This search uses PBEsol in VASP to find out at which biaxial strain in the (001) plane the maximum atomic spin moment of TiCrCN (Cm) comes to 1.805 μB, within 0.010 μB. The available settings are limited to 0, +1, +2 and +3 %.

At 0 %, the first result is 1.720 μB. Run one used an extreme setting, and its value was too low. That leaves settings on one side only, and +1 % comes next, giving 1.775 μB. By a linear estimate from the last two points, the target sits at about +1.5 %. The run at +2 %, the closest available, gives 1.828 μB. None of the available settings works. Results for +1 % and +2 % lie on either side of 1.805 μB, and there is no setting in between. Of the two, +2 % is closer at 1.828 μB, and a straight-line estimate reaches 1.805 μB at about +1.6 %.